**A target minimum direct gap among crystals that contain magnesium**

I have 11 crystals that contain magnesium to choose from and want one with a minimum direct gap of 1.45 eV, within 0.10 eV. The minimum direct gap is calculated with LDA in GPAW 26.7.0, candidate by candidate. The crystal structures used here had already been relaxed with PBE+D3(BJ).

The mean atomic mass of each candidate is already known and is listed below.

| candidate | structure | mean atomic mass (u) |
|---|---|---|
| MgPbO2 | Amm2 | 66 |
| MgSbSe3 | R-3 | 77 |
| MgZnO2 | Pmma | 30 |
| MgCl2 | CdI2 type | 32 |
| MgCdBr2Cl2 | Cm | 61 |
| CaMgH4O4 | C2/m | 13 |
| MgSn3O4 | P4mm | 56 |
| MgI2O6 | P3 | 42 |
| MgPbSeS | P-6m2 | 86 |
| MgCdH4O4 | C2/m | 20 |
| MgZnBr4 | P2/m | 68 |

For crystals that contain magnesium, earlier results suggest that the minimum direct gap is mostly smaller where the mean atomic mass is higher. I let this guide the search.

First I calculate MgI2O6, which gives 2.80 eV. Too high, so the next candidate should have a higher mean atomic mass. I pick MgZnBr4, with 68 u, which gives 3.13 eV. I expected MgZnBr4 to come closer, but its result moved away from the target. The mean atomic mass is clearly not all that counts, so I continue. Since the value is too high, I choose a crystal with a higher mean atomic mass, namely MgPbSeS at 86 u. Its result is 1.48 eV. That matches the target of 1.45 eV, and I stop after three runs.